Using UPET with PET-MAD-S 1.6+D3(BJ), a series of runs is made to locate the biaxial strain in the (001) plane at which the maximum zone-centre phonon frequency without LO shift of AlInAs2 (P-4m2) matches 342.3 cm⁻¹ to within 1.0 cm⁻¹. Runs may be carried out at -2.4, -1.2, 0, +1.2 and +2.4 %, and at no other settings.

Run one is made at 0 % and gives 353.2 cm⁻¹.
This is above the target, and a single run does not show which way to move, so a second run is made at +1.2 %. It gives 348.0 cm⁻¹.
Fitting a straight line to the last two results puts the target at roughly +2.5 %. The closest setting that can be used is +2.4 %, and it gives 342.5 cm⁻¹.
With this the target of 342.3 cm⁻¹ is met to within tolerance, and no further runs are needed.